Using UPET 0.3.1 with PET-OMat-S, we look for the strain along [001] under uniaxial stress at which the density of NaHfCuSe3 (Pnma) comes to 6.074 g/cm³, to within 0.005 g/cm³. At settings other than 0, +1.2, +2.4 and +3.6 %, no runs can be done.

With 0 % as the starting point, the value is 6.140 g/cm³.

So far the result is too high. Because stretching a crystal usually lowers its density, the search turns to +2.4 %. The run there gives 6.074 g/cm³.

This falls within the tolerance, so the search for 6.074 g/cm³ ends with two runs.